Which of the crystals that contain potassium has the wanted longitudinal speed of sound

We look for a crystal among 11 crystals that contain potassium with a longitudinal speed of sound of 3.4 km/s. A result within 0.1 km/s counts. Each candidate is calculated on its own with PBEsol in VASP 6.6.1. The mean atomic mass of each candidate is already known. It is listed below.

| candidate | mean atomic mass (u) |
|---|---|
| KSr2AsBr2 (P-6m2) | 75 |
| K3NaTeSeO6 (P3) | 37 |
| K2TiO3 (Immm) | 29 |
| CsKH2 (P4/mmm) | 44 |
| CsKCl2 (Cmcm) | 61 |
| KLi3Br4 (Pm-3m) | 47 |
| KAlC2O6 (R-3) | 19 |
| K3NaH4 (Pm-3m) | 18 |
| KCu3O2 (R-3m) | 44 |
| CsKF2 (P4/mmm) | 53 |
| K3CdH5 (I4/mcm) | 26 |

Among crystals that contain potassium, a higher mean atomic mass mostly goes with a lower longitudinal speed of sound. This is known from earlier results. It guided my choice.

1. The first candidate is KAlC2O6. Its longitudinal speed of sound comes out as 6.5 km/s.
2. Since the result is too high, we look for a higher mean atomic mass. CsKCl2 has 61 u. Its result is 2.8 km/s.
3. A linear estimate from the last two results gives a mean atomic mass of about 54 u. CsKF2 is the closest of the remaining candidates, with 53 u. It gives 3.5 km/s.

The value is close enough to 3.4 km/s. This crystal is the answer.